For BeCd3Se2S2 (P3m1), we seek the biaxial strain in the (11-20) plane that brings the band gap to 0.77 eV, allowing a deviation of 0.01 eV. The values come from GPAW calculations with PBEsol. Calculations are available at -0.5, 0, +0.5 and +1 % and at no other settings.

We begin at 0 %, where the calculation yields 0.83 eV.

Too high as it stands, the result leaves open which direction to take, so a second calculation follows at +0.5 %. It yields 0.77 eV. The target of 0.77 eV is thereby met within the tolerance, after two runs in all.